## Finding the strain along [001] under uniaxial stress at which BaSrHfTiO6 (Pmmm) reaches a set mean nearest-neighbour distance

Question: which strain along [001] under uniaxial stress gives BaSrHfTiO6 (Pmmm) a mean nearest-neighbour distance of 2.1836 Å, within 0.0002 Å? It is answered by runs with PBE in VASP. Runs can be done only at -1.5, -0.75, 0, +0.75 and +1.5 %.

The first run, at +1.5 %, gives 2.1841 Å. Here the value is too high. It is known that stretching a crystal usually moves its atoms apart, so +0.75 % is chosen next. The run gives 2.1830 Å. Between the neighbouring settings +0.75 % and +1.5 % the result passes the target of 2.1836 Å, yet both miss the tolerance. So the search ends without a match. +1.5 % comes closest with 2.1841 Å, and a straight line between the two points gives about +1.16 % for the target.